I want to find, among 11 crystals that contain beryllium, one with a formation energy of -0.66 eV/atom within 0.10 eV/atom. Each candidate is calculated separately with SevenNet-l3i5+D3(BJ) in SevenNet.

The table below shows the mean nearest-neighbour distance for every candidate, taken from earlier calculations.

| candidate | structure | mean nearest-neighbour distance (Å) |
|---|---|---|
| YBe2N2Cl | P-6m2 | 1.996 |
| Zn2BeF6 | C222 | 1.715 |
| LiBeP | P4/nmm | 2.316 |
| Be3Cd3Se5S | P3m1 | 2.326 |
| BeF2 | P6_222 | 1.553 |
| BeF2 | P3_121 | 1.555 |
| ScBe2N2Cl | P-6m2 | 1.913 |
| Be2InN2Cl | P-6m2 | 1.947 |
| KBe2BO3F2 | R32 | 1.600 |
| BeCd3Te2Se2 | P3m1 | 2.577 |
| ZnBe2F6 | C222 | 1.592 |

Among crystals that contain beryllium, a larger mean nearest-neighbour distance has mostly gone with a higher formation energy in earlier results, and this guides my choice.

I start with ZnBe2F6, whose formation energy comes out as -2.90 eV/atom. To bring the value up I need a larger mean nearest-neighbour distance, so I calculate LiBeP (2.316 Å) and find -0.63 eV/atom. This crystal is the answer, and I need no further candidates.